The aim of this search is to identify, among 13 films that contain silicon, one whose work function equals 3.82 eV to within 0.03 eV. Each candidate was calculated individually with the unnamed plane-wave code at the PBE level. The mean nearest-neighbour distance of each candidate, as known from earlier calculations, is listed in the table below.

| candidate | crystal structure | film | mean nearest-neighbour distance (Å) |
|---|---|---|---|
| TiV4Si3(101) | I4/mcm | 4.2 Å | 2.4278 |
| W2Si3Ge(010) | Amm2 | 11.5 Å | 2.5586 |
| ZrTiSi3Ge(100) | C2 | 4.4 Å | 2.5060 |
| Ni6MoSi6(10-11) | P6/mmm | 7.4 Å | 2.3323 |
| ZrSi2(110) | Fddd | 11.0 Å | 2.5667 |
| SiGe2Pb(11-20) | P3m1 | 8.5 Å | 2.5211 |
| W2MoSi4Ge2(010) | Imm2 | 4.9 Å | 2.5038 |
| CoIrSi2(001) | P2_1 | 4.6 Å | 2.3300 |
| Si3Ge4SnPbC(010) | Cm | 7.8 Å | 2.2734 |
| TaNi4Si2Ge(010) | – | 12 Å, Ta at the surface | 2.3370 |
| ZrWSi2(010) | Pmc2_1 | 5.0 Å | 2.5276 |
| Si3GeSn2C4(11-20) | P3m1 | 5.2 Å | 1.9564 |
| NiPdSi2(100) | Pmn2_1 | 10.1 Å | 2.3169 |

Among films that contain silicon, a larger mean nearest-neighbour distance has in earlier results mostly gone with a smaller work function. The selection of candidates was guided accordingly.

We began with Ni6MoSi6(10-11), obtaining a work function of 4.91 eV. As the result exceeds the target, we turned to ZrSi2(110), whose mean nearest-neighbour distance is larger (2.5667 Å). The calculated value is 3.81 eV. Its value matches the target of 3.82 eV within the tolerance, so this is the crystal being looked for.